Finding the biaxial strain in the (0001) plane at which KBiTe2 (R-3m) reaches a set volume per atom

Question: which biaxial strain in the (0001) plane gives KBiTe2 (R-3m) a volume per atom of 38.38 Å³, within 0.05 Å³? It is answered by runs with SevenNet-l3i5 in SevenNet. Only the following settings are available: -0.8, 0, +0.8 and +1.6 %.

A first calculation at 0 % yields 38.06 Å³. Known from physics: stretching a crystal usually gives it more volume. With the current value too low, the search moves to +1.6 % and obtains 38.68 Å³. By a linear estimate from the last two runs, the target lies near +0.83 %. The closest setting available, +0.8 %, gives 38.37 Å³. Since this lies within the tolerance of the target value, no further runs are needed.

The table below collects every run from the steps above, in the order they were carried out.

| strain (%) | volume per atom (Å³) |
|---|---|
| 0 | 38.06 |
| 1.6 | 38.68 |
| 0.8 | 38.37 |